We calculate the minimum direct gap of 9 crystals of space group Cm one after the other with rSCAN in GPAW, until a value lies within 0.08 eV of 2.31 eV. The geometries come from a prior relaxation with PBE.

Known values of mean atomic mass for all candidates:

| candidate | mean atomic mass (u) |
|---|---|
| AlGaO3 | 28.94 |
| CuAg2TeS3I | 78.75 |
| Al5InP6 | 36.30 |
| Al5GaP6 | 32.54 |
| Ca4LiGaAs4 | 53.67 |
| Ga3In2As2P3 | 68.16 |
| CaSiGe2S5 | 41.52 |
| Al3Ga3Bi2Sb3As | 95.69 |
| SiGe2SnS5 | 50.26 |

For crystals of space group Cm, earlier results indicate that the minimum direct gap is mostly smaller where the mean atomic mass is higher. The choice of candidates follows this trend. We start with CaSiGe2S5: 1.37 eV. The result falls short of the target. Moving to a lower mean atomic mass, we take AlGaO3 (28.94 u), which gives 3.80 eV. Linear estimate from the last two results: a mean atomic mass of about 36.65 u. Nearest remaining candidate: Al5InP6 (36.30 u). Result: 2.26 eV. This is the crystal the search was looking for.